### Crystals that contain aluminium: selection by elastic constant C33

Among 11 crystals that contain aluminium, a crystal is sought whose elastic constant C33 equals 170.7 GPa, within 6.0 GPa. Each candidate is calculated in turn with WC in GPAW 26.7.0.

The following table lists the mean nearest-neighbour distance of each candidate, known from earlier calculations.

| candidate | structure | mean nearest-neighbour distance (Å) |
|---|---|---|
| AlP | wurtzite | 2.368 |
| Al3As2P | P3m1 | 2.413 |
| Al3AsP2 | I-4m2 | 2.390 |
| LaAlGa | P-6m2 | 2.790 |
| AlGaB2As4 | P-42m | 2.214 |
| GaAlSb2 | P-4m2 | 2.653 |
| AlB2AsP2 | I-4m2 | 2.083 |
| AlInAs2 | P-4m2 | 2.510 |
| Al3P2N | P3m1 | 2.133 |
| Al2SbAs | P-4m2 | 2.532 |
| AlAs | wurtzite | 2.458 |

Among crystals that contain aluminium, a larger mean nearest-neighbour distance has mostly gone with a lower elastic constant C33 in earlier results. The choice of candidate follows this. First in line is Al3AsP2. Its calculated elastic constant C33 is 120.8 GPa. Because the last result is too low, AlGaB2As4 is chosen next for its smaller mean nearest-neighbour distance, 2.214 Å. It yields 185.8 GPa. Too high a result leads to AlP, a candidate with a larger mean nearest-neighbour distance (2.368 Å). The calculation gives 172.6 GPa. This crystal is therefore the one sought, and the search ends.